# Target change in volume per atom for Si3P4 (P6_3/m): search over pressure

For Si3P4 (P6_3/m), the pressure giving a change in volume per atom of -1.3 % within 0.1 % is located by calculations with PBE+D3 in GPAW 26.7.0. Runs can be performed at 0.5, 1, 1.5 and 2 GPa, and at no other setting.

The search starts at 0.5 GPa, with a result of -0.6 %. The first run used the extreme setting at one end of the available range, and its value was already too high. Only settings on one side of it could therefore bring the value down, and the next run used 1.5 GPa, which gave -1.9 %. A linear estimate based on the last two runs points to about 1.04 GPa, and the nearest available setting, 1 GPa, yields -1.3 %. The deviation from the target is within the tolerance. The search therefore ends.

Table of all runs, listed in the order in which they were carried out:

```
pressure (GPa)	change in volume (%)
0.5	-0.6
1.5	-1.9
1	-1.3
```